Calculations with PBE in FLEUR were used to determine the biaxial strain in the (111) plane for which AlN (zinc blende) reaches a band gap of 3.251 eV, within 0.010 eV. The geometries used here come from earlier relaxations with PBEsol. Calculations are available only at 0, +0.75, +1.5 and +2.25 %, so the answer is limited to these settings.

The first run, at +1.5 %, gives 3.186 eV. This is too low, and since one run does not show which way to go, we made a second run at +2.25 %, which gives 3.123 eV. The last two runs, joined by a straight line, suggest roughly +0.73 %, and the nearest setting we could use, +0.75 %, yields 3.250 eV. With this the target of 3.251 eV is met within the tolerance, and the search is complete.